This search looked among 15 crystals of space group I-4 for one with a density of 5.11 g/cm³, within 0.20 g/cm³, calculating one candidate after another with PBE in VASP. For all candidates the mean atomic mass was known in advance:

| candidate | mean atomic mass (u) |
|---|---|
| CdCu2GeTe4 | 102.82 |
| NaLiB2O4 | 14.44 |
| SnSiO4 | 35.13 |
| Mg4ScNbO8 | 25.93 |
| InTlCu2Se4 | 95.27 |
| ZrHfSiGeO8 | 41.54 |
| LaLuNb2O8 | 52.31 |
| AlInCdTe4 | 109.23 |
| MgTiCu2Te4 | 88.71 |
| LiZnPS4 | 33.08 |
| Al2CdS4 | 42.09 |
| ZnIn2Te4 | 115.06 |
| Al5AsN4 | 26.59 |
| ZrHfSn2O8 | 52.93 |
| WMoPb2O8 | 68.52 |

Earlier results for crystals of space group I-4 showed that those with a higher mean atomic mass mostly had a higher density. This guided the choice of candidates.

The calculation for LiZnPS4, taken first, gave 2.51 g/cm³.

This was too low, so a crystal with a higher mean atomic mass came next: InTlCu2Se4, whose mean atomic mass was 95.27 u. It gave 6.06 g/cm³.

By a straight line through the last two points, the target lay at a mean atomic mass of about 78.63 u. Among the remaining candidates MgTiCu2Te4 was nearest (88.71 u) and gave 5.02 g/cm³.

This one fell within the tolerance and was taken as the result of the search for 5.11 g/cm³.